My question here is which of 11 crystals that contain aluminium reaches a shear modulus of 26.06 GPa, with a tolerance of 1.00 GPa. I answered it by calculating candidates one after another with PET-OMAD-S in UPET 0.3.1. For each candidate I already have the formation energy from previous calculations, which the following table lists.

| candidate | structure | formation energy (eV/atom) |
|---|---|---|
| Al3Ga5As5P3 | P3m1 | −0.384 |
| Al5SbAs4 | Imm2 | −0.355 |
| Zr2Al3In3 | P-4m2 | −0.329 |
| Al3Ga2SbAs4 | R3m | −0.298 |
| AlBPN | R3m | −0.812 |
| ScAlGaIn3N6 | Cm | −0.588 |
| AlCu2Ag | R3m | −0.095 |
| LiAl | Fd-3m | −0.171 |
| Al2In3SbN4 | Cm | −0.234 |
| Al2GaInSb4 | P-42m | −0.099 |
| Al3In2As3P2 | R3m | −0.341 |

Among crystals that contain aluminium, a higher formation energy has mostly gone together with a lower shear modulus in earlier results, and I let this guide my choice.

For ScAlGaIn3N6, the first candidate, I obtain 58.73 GPa. Too high. The next choice is therefore Al3Ga2SbAs4, with a higher formation energy of −0.298 eV/atom. Its result is 33.17 GPa. The straight line through the previous two points meets the target at a formation energy near −0.217 eV/atom. I chose Al2In3SbN4, at −0.234 eV/atom, as the nearest remaining candidate and found 48.47 GPa. Contrary to expectation, Al2In3SbN4 moves the result away from the target. The formation energy is thus only a partial guide, but I keep to the search. As the value is too high, I went on to Al2GaInSb4, whose formation energy of −0.099 eV/atom is higher. The calculation gives 26.24 GPa. That matches the target of 26.06 GPa, and the search among the crystals is complete.